In this exercise, the work function of 10 films with (100) faces that contain oxygen is calculated one candidate at a time, using PBE in Quantum ESPRESSO, until one comes within 0.1 eV of 6.9 eV.

The following table gives the mean nearest-neighbour distance for each candidate, as found in earlier calculations.

| candidate | crystal structure | film | mean nearest-neighbour distance (Å) |
|---|---|---|---|
| LaSbSe2O(100) | P4/nmm | 6.1 Å | 2.5212 |
| Ti3SeO5(100) | – | 14 Å, Se at the surface | 1.9890 |
| Ti2O3(100) | Pnma | 7.9 Å | 1.9934 |
| La2BiO2(100) | I4/mmm | 6.1 Å | 2.4750 |
| HfSnO4(100) | Cmmm | 3.4 Å | 2.0537 |
| VWO4(100) | Cmmm | 6.6 Å | 1.8700 |
| Bi2SeO2(100) | I4/mmm | 5.9 Å | 2.4168 |
| Co3NiPd2O6(100) | C2/m | 7.1 Å | 1.8857 |
| NbO2(100) | C2/m | 6.2 Å | 1.9195 |
| MnO2(100) | rutile | 11.1 Å | 1.8636 |

Previous work on films with (100) faces that contain oxygen shows that a larger mean nearest-neighbour distance mostly comes with a smaller work function, which gives us a sensible order in which to try the candidates. For Ti2O3(100), the first candidate, the calculated work function is 4.4 eV. Too low. A smaller mean nearest-neighbour distance should help, so MnO2(100) is next, with a mean nearest-neighbour distance of 1.8636 Å. It gives 6.9 eV. This is the crystal we were looking for, so the search stops here.